## Looking through crystals of two elements for a set band gap

Which of 10 crystals of two elements has a band gap of 2.20 eV, within 0.20 eV? The band gap is calculated with TPSS in VASP 6.6.1, one candidate at a time. The crystal structures were relaxed beforehand with r2SCAN. Each candidate comes with a known mean atomic mass:

```
candidate  structure  mean atomic mass (u)
SnO2          P6_222                  50.2
NbRh            Pmma                  97.9
Au3Si          Fm-3m                 154.7
GeO2          P3_221                  34.9
YCu        CsCl type                  76.2
ZrO2            Pbca                  41.1
SnO2            Fddd                  50.2
Cu3Sn           Pmmn                  77.3
In2O3           Pbcn                  55.5
Hf2O       CdI2 type                 124.3
```

The choice of candidates draws on a trend seen in crystals of two elements. There, a higher mean atomic mass mostly goes with a smaller band gap.

The search opens with Cu3Sn. Its band gap is 0.00 eV. The result falls short. We turn to a crystal with a lower mean atomic mass: ZrO2, at 41.1 u. Its result is 3.95 eV. The last two results define a straight line. It reaches the target at a mean atomic mass of roughly 57.1 u. In2O3, at 55.5 u, is the nearest candidate left, and it gives 1.03 eV. This is below the target. A candidate with a lower mean atomic mass should help, and SnO2 (P6_222) has one, at 50.2 u. Its result is 2.21 eV. This crystal matches 2.20 eV closely enough. The search is over.